# Screening films with (110) faces for a chosen ionisation energy

The task is to find, among 11 films with (110) faces, a crystal with an ionisation energy of 4.859 eV, give or take 0.070 eV. We compute the candidates one by one with r2SCAN in the unnamed plane-wave code. Here is the mean nearest-neighbour distance of each candidate, taken from earlier calculations.

| candidate | crystal structure | film | mean nearest-neighbour distance (Å) |
|---|---|---|---|
| Cd2SeS(110) | – | 8 Å, S at the surface | 2.59 |
| ZnS(110) | zinc blende | 7.7 Å | 2.27 |
| SnSeS(110) | Imma | 10.6 Å | 2.57 |
| MgZn2O3(110) | Cmc2_1 | 9.7 Å | 1.91 |
| MgSiO3(110) | Cmcm | 10.3 Å | 1.80 |
| LaBiTe2O(110) | P4/nmm | 8.5 Å | 2.64 |
| SiO2(110) | rutile | 15.0 Å | 1.73 |
| AlInP2(110) | Pmc2_1 | 10.4 Å | 2.38 |
| CuI(110) | zinc blende | 12.6 Å | 2.56 |
| YSc3InN5(110) | I4mm | 6.9 Å | 2.22 |
| In2GeTe(110) | I-42d | 6.8 Å | 2.71 |

Among films with (110) faces, mean nearest-neighbour distance and ionisation energy mostly move in opposite directions: a larger mean nearest-neighbour distance tends to mean a lower ionisation energy. This guides our choice. We start with SnSeS(110), which gives 6.051 eV. Since the result is too high, the next candidate has a larger mean nearest-neighbour distance: In2GeTe(110), at 2.71 Å, giving 4.854 eV. This is the crystal we wanted. We stop here.